## Setting the strain along [100] under uniaxial stress so that ZrHfO4 (P2_1/m) has the required density

Problem: at which strain along [100] under uniaxial stress does the density of ZrHfO4 (P2_1/m) reach 8.102 g/cm³, to within 0.007 g/cm³? This is answered by calculations with PET-OMat-S in UPET. Restrict the search to -1, -0.5, 0, +0.5 and +1 %, since these are the only settings at which runs can be carried out.

A first calculation at −1 % yields 8.167 g/cm³. At present the value is too high. It is known that stretching a crystal usually lowers its density, so the search moves to 0 %. This gives 8.101 g/cm³. The result agrees with the target of 8.102 g/cm³ within the tolerance, so no further runs are needed. Interpolation between the runs puts the exact value of 8.102 g/cm³ at about −0.015 %.